Which of the lead-doped crystals has the wanted change in volume per atom

The task is to find, among 12 lead-doped crystals, one whose change in volume per atom is 2.277 % to within 0.200 %. Each candidate is calculated separately with r2SCAN+rVV10 in the unnamed code. Earlier calculations give the distance to the site's neighbours of each candidate, as listed in the table below.

| candidate | crystal structure | defect | mean distance to neighbours (Å) |
|---|---|---|---|
| NbInO4 | P2/c | Pb-doped, cell of 24 atoms | 2.2926 |
| GeO2 | P4_2/mnm | Pb-doped, cell of 24 atoms | 2.0831 |
| Hf2SnSe3S3 | P3m1 | Pb-doped, cell of 36 atoms | 2.6757 |
| Ti3Ga | P6_3/mmc | Pb-doped, cell of 24 atoms | 2.9040 |
| GeSb4Te6S | P-3m1 | Pb-doped, cell of 36 atoms | 3.1830 |
| Al4Ga2Sb5As | P3m1 | Pb-doped, cell of 48 atoms | 2.8958 |
| Zn2GaNO2 | Cmc2_1 | Pb-doped, cell of 36 atoms | 2.2120 |
| AlBN2 | Pmc2_1 | Pb-doped, cell of 32 atoms | 2.1739 |
| Sn2Sb2Te4S | P-3m1 | Pb-doped, cell of 36 atoms | 3.1816 |
| CuHClF | R3m | Pb-doped, −1% biaxial strain in the (0001) plane, cell of 32 atoms | 2.6041 |
| Ga2InP3 | I-4m2 | Pb-doped, cell of 30 atoms | 2.6700 |
| Ga5InN6 | P3m1 | Pb-doped, cell of 36 atoms | 2.2711 |

For lead-doped crystals, earlier results show that distance to the site's neighbours and change in volume per atom mostly move in opposite directions: a larger distance to the site's neighbours usually means a smaller change in volume per atom. The choice follows from this.

For the first candidate, Pb-doped Zn2GaNO2, the calculation gives 3.168 %. Too high. A larger distance to the site's neighbours should help, so the next candidate is Pb-doped Ga5InN6, with a distance to the site's neighbours of 2.2711 Å. It gives 3.183 %. This runs against the rule of thumb: Pb-doped Ga5InN6 takes us further from the target. Other factors besides the distance to the site's neighbours play a part, so the search goes on. To bring the value down, we pick a crystal whose distance to the site's neighbours is larger: Pb-doped CuHClF, at 2.6041 Å. The result is 2.437 %. The search is therefore complete after three runs, and this crystal is the answer.